Problem: find the biaxial strain in the (11-20) plane for which the band gap of MgCdSn2O6 (R3) is 1.63 eV, within 0.01 eV. Method: calculations with PBE, carried out in VASP 6.6.1. Runs are possible at -1.5, -0.75, 0, +0.75 and +1.5 % and at no other setting.

We start at 0 %. The result is 1.60 eV. The value is below the target. With only one run, the direction is not yet known, so we try −1.5 % as well and obtain 1.65 eV.

The linear estimate from the last two runs is about −0.90 %. The closest setting we can use is −0.75 %, and there the result is 1.63 eV. The search is therefore complete after three runs, with the result within the tolerance.